We want the lattice parameter a of ZrN (rock salt) to be 3.2021 Å, within 0.0040 Å. The question is which share of Zr replaced by Sc gives this. Calculations with PET-OMat-S in UPET 0.3.1 answer it. Only the following settings can be computed: 0, 33.3, 66.7 and 100 %.

Start with 0 %. The calculation returns 3.2495 Å.

The first run used a setting at one end of the range, and its value is too high. Only settings on one side remain. The next run uses 33.3 %. It gives 3.2342 Å.

The value moved toward the target but did not reach it. So we continue to 66.7 %. It gives 3.2133 Å.

A linear estimate from the last two runs gives about 85 %. The nearest available setting is 100 %. There we get 3.1948 Å.

The answer is that no available setting works. The target 3.2021 Å lies between the results of the neighbours 66.7 % and 100 %, and both are outside the tolerance. The closest is 100 %, giving 3.1948 Å. A straight line through the two results reaches the target near 87 %.

We now collect the runs in one table. They appear in the order in which they were made.

| share replaced (%) | a (Å) |
|---|---|
| 0 | 3.2495 |
| 33.3 | 3.2342 |
| 66.7 | 3.2133 |
| 100 | 3.1948 |